Finding the volume per atom at which Ag (Pm-3m) reaches the wanted pressure

Goal: the volume per atom at which the pressure of Ag (Pm-3m) reaches 7 GPa, within 2 GPa. Calculations with revPBE in VASP answer this. The available settings are limited to 19.029, 20.759, 22.488, 23.353 and 24.218 Å³.

Starting at 22.488 Å³ gives -2 GPa.

It is known that a smaller volume means a higher pressure. With the value too low, the next setting is 20.759 Å³, and it gives 2 GPa.

By a straight line through the last two points, the target lies near 18.60 Å³. At 19.029 Å³, the closest available, the result is 10 GPa.

No setting meets the target. 19.029 Å³ and 20.759 Å³ are neighbours and bracket 7 GPa, yet both miss the tolerance. Closest: 19.029 Å³, at 10 GPa. Linear interpolation places the target near 19.68 Å³.